Calculations with PBE0 in PySCF, done one candidate at a time, were used to find which of 13 crystals with the rock-salt structure has a band gap of 5.785 eV, within 0.200 eV. The structures had been relaxed with PBEsol beforehand. The table lists the candidates and their mean atomic mass, which is known in advance.

```
candidate	mean atomic mass (u)
NaBr	51.4
NaI	74.9
CuCl	49.5
BaTe	132.5
KI	83.0
CsF	76.0
TlCl	119.9
LiCl	21.2
CaO	28.0
TlBr	142.1
RbF	52.2
SrTe	107.6
SrSe	83.3
```

Earlier results for crystals with the rock-salt structure show that those with a higher mean atomic mass mostly have a smaller band gap. That guides the choice here.

The first run, for RbF, gives 8.451 eV.

Too high. Moving to a higher mean atomic mass, I ran SrTe (mean atomic mass 107.6 u) and got 3.177 eV.

Fitting a line through the last two results gives a mean atomic mass of roughly 80.2 u. Of the remaining crystals, KI comes closest with 83.0 u, and gives 5.664 eV.

That is close enough to 5.785 eV to be within the tolerance, so this crystal is the one sought.